At which share of Mg replaced by Cd does the lattice parameter a of Mg4SiSnO8 (F-43m) come to 8.3365 Å, within 0.0300 Å? Calculations with r2SCAN, carried out in the unnamed code, are used to answer this. The settings for which runs can be made are limited to 0, 25, 50, 75 and 100 %. Values between or beyond these cannot be calculated.

The first run, at 75 %, gives 8.8197 Å. The value is too high, but the direction in which to move is not yet known. A second run is therefore made at 25 %, giving 8.5235 Å.

The change was in the right direction but too small. Moving further, to 0 %, gives 8.3451 Å. This lies within the tolerance of the target value, and no further runs are needed.